At which biaxial strain in the (001) plane does the mean nearest-neighbour distance of Co10B4TeC (I422) come to 2.0346 Å, within 0.0004 Å? We answered this with PBE calculations in VASP 6.6.1. Only -3, -2, -1 and 0 % are available as settings for the runs.

We started at 0 %. This gives 2.0375 Å.

It is known that stretching a crystal usually moves its atoms apart. The result so far was too high, so the next setting was −2 %. This gave 2.0319 Å.

A straight line through the last two runs points to about −1.0 %. The run at −1 %, the nearest setting, gives 2.0348 Å.

The result is close enough to 2.0346 Å, so no further runs were needed.